Which of 11 crystals that contain aluminium has an elastic constant C11 of 200.65 GPa, within 10.00 GPa? Calculations in the unnamed code with r2SCAN answer this, one candidate after another.

The following table lists the volume per atom of the candidates. Each value is taken from earlier calculations.

```
candidate            volume per atom (Å³)
Al5RhW2 (P4/mmm)                   14.816
GaAlP2 (P-4m2)                     20.418
La3AlN (Pm-3m)                     26.510
Al2CuRh (Heusler)                  13.153
LaAl2 (cubic Laves)                22.412
Al2CuRh (P4/mmm)                   13.091
InAlN2 (P4/mmm)                    10.725
TiAl10W (P312)                     15.505
ScAl2In3N6 (P31m)                  13.534
AlIn3Sb3N (P3m1)                   28.478
Al3GaO6 (R3)                        8.772
```

We use a rule from earlier results for crystals that contain aluminium. In these crystals, the elastic constant C11 mostly falls as the volume per atom rises. So a larger volume per atom points to a lower elastic constant C11.

AlIn3Sb3N is the first candidate. It gives an elastic constant C11 of 64.86 GPa. The value is too low. We therefore choose a crystal with a smaller volume per atom. That crystal is LaAl2, with 22.412 Å³. It gives 147.26 GPa. The last two results define a straight line. That line reaches the target at a volume per atom of about 18.482 Å³. Of the candidates left, GaAlP2 is nearest (20.418 Å³). It yields 171.73 GPa. This is below the target. A smaller volume per atom should help. Al5RhW2 has a volume per atom of 14.816 Å³, and its result is 256.11 GPa. This result is too high. A crystal with a larger volume per atom is tried next. That is TiAl10W, with a volume per atom of 15.505 Å³. It gives 209.23 GPa. This crystal meets the target within the tolerance. No further candidates are needed.